The aim is to find the biaxial strain in the (001) plane for which ZrHfNb2O8 (P-4m2) has a mean nearest-neighbour distance of 2.0338 Å, with a tolerance of 0.0020 Å. Each run is a calculation with PET-MAD-S 1.6 in UPET. Calculations are available only at the following settings: -2, -1, 0, +1 and +2 %.

The search begins with a run at +1 %. The result is 2.0631 Å.

The value so far is too high. Since stretching a crystal usually moves its atoms apart, the next run moves to 0 %, which gives 2.0538 Å.

A straight line through the two latest points meets the target at roughly −2.2 %, so the next run is at the nearest available setting, −2 %. It yields 2.0349 Å.

That is close enough to the target of 2.0338 Å, and the search ends after three runs.